For CdS (wurtzite), we look for the pressure that brings the mean nearest-neighbour distance to 2.458 Å, within 0.003 Å. Each setting is calculated with PBEsol, using VASP 6.6.1. The calculations are limited to 0, 1.5, 3, 4.5 and 6 GPa, and no other settings are possible.

A first calculation at 0 GPa gives 2.525 Å. So far the result is too high. From physics we know that pressure usually brings the atoms closer together. Following that, the next run is at 1.5 GPa, which gives 2.506 Å. Not far enough yet. The next setting, 3 GPa, lies further in the same direction and gives 2.488 Å. Drawing a straight line through the last two points puts the target near 5.5 GPa. We run at 6 GPa, the closest setting, and get 2.458 Å. The result falls within the tolerance. No further runs are needed.